Here the goal is a density of states near the Fermi level of 2.090 states/eV per atom, to within 0.040 states/eV per atom, and the candidates are 11 elemental crystals. Using r2SCAN-L in VASP, we calculate them one at a time. From previous calculations, the candidates have these values of mean nearest-neighbour distance:

```
candidate,mean nearest-neighbour distance (Å)
Rh (fcc),2.7070
Rh (P6_3/mmc),2.7086
Mo (fcc),2.8318
Ir (hcp),2.7370
Ta (Pm-3n),2.7294
Ir (fcc),2.7396
Sn (P6_3/mmc),2.8471
Mo (bcc),2.7380
Ir (P4_2/mnm),2.6780
Li (fcc),3.0035
Ru (bcc),2.6435
```

The choice is guided by a pattern seen earlier in elemental crystals. Those whose mean nearest-neighbour distance is larger mostly have a lower density of states near the Fermi level. The first candidate is Mo (fcc), with a density of states near the Fermi level of 1.301 states/eV per atom. The result is below the target, so we turn to a crystal with a smaller mean nearest-neighbour distance, namely Ir (P4_2/mnm) (2.6780 Å), which gives 1.153 states/eV per atom. So Ir (P4_2/mnm) went the wrong way. The rule of thumb does not always hold, and the mean nearest-neighbour distance is only part of the picture. Since the value falls short, we look for a smaller mean nearest-neighbour distance and choose Ru, with 2.6435 Å. Its result is 2.062 states/eV per atom. That settles it: this crystal is the one we were after.